The aim was to find the strain along [0001] under uniaxial stress at which the band gap of SiPbS3 (R3c) reached 1.267 eV within 0.007 eV. This was determined from PBEsol calculations in GPAW 26.7.0. The grid of settings comprised -2, -1, 0, +1 and +2 % only.

At 0 %, the initial calculation yielded 1.329 eV.

The result exceeded the target. With only one point available, the direction of change was unknown, and a further run at +1 % gave 1.364 eV.

The straight line through the previous two runs crossed the target at about -1.8 %. At -2 %, the setting nearest to this, the value was 1.262 eV.

With this result inside the tolerance, the search ended.